The aim is to find the pressure at which ZnCdSe2 (P3m1) has a band gap of 2.577 eV, within 0.010 eV. The band gap is calculated with PBE0@PBE in GPAW 26.7.0. The structures used here come from a prior relaxation with PBEsol. Only the settings 0, 2, 4 and 6 GPa are accessible to the calculations.

The first run, at 0 GPa, gives 2.344 eV.

The first run used the outermost setting and gave a value that is too low. Only settings on one side remain, so the next run uses 4 GPa. It gives 2.515 eV.

Fitting a straight line to the last two results puts the target near 5.5 GPa. The run is made at 6 GPa, the nearest available setting, and gives 2.584 eV.

The target is met at 6 GPa, with 2.584 eV, after three runs.